Calculations with PBE in GPAW are used to find the pressure at which the density of AlAgSe2 (I-42d) equals 4.95 g/cm³ within 0.02 g/cm³. The available settings are 0, 1.5, 3 and 6 GPa. No other setting can be run.

At 0 GPa, the first calculation gives 4.81 g/cm³.

It is known that pressure raises the density. Because the current value is too low, the next run used 1.5 GPa and obtained 4.94 g/cm³.

Since the result is within the tolerance, the search ends.